The pressure giving SnGeSiC (Pmm2) a lattice parameter c of 5.37 Å (within 0.01 Å) is sought. Each run uses r2SCAN in VASP 6.6.1. Runs are available only at 0, 4, 8, 12 and 16 GPa.

At 0 GPa: 5.58 Å. 4 GPa was chosen next because pressure usually shortens the lattice parameters and the value so far is too high. It gives 5.50 Å. From a linear fit to the last two runs, target near 10.5 GPa. Closest setting 12 GPa gives 5.37 Å. That meets the tolerance. No further runs needed.

Table of runs, in the sequence in which they were carried out:

```
pressure (GPa)  c (Å)
0                5.58
4                5.50
12               5.37
```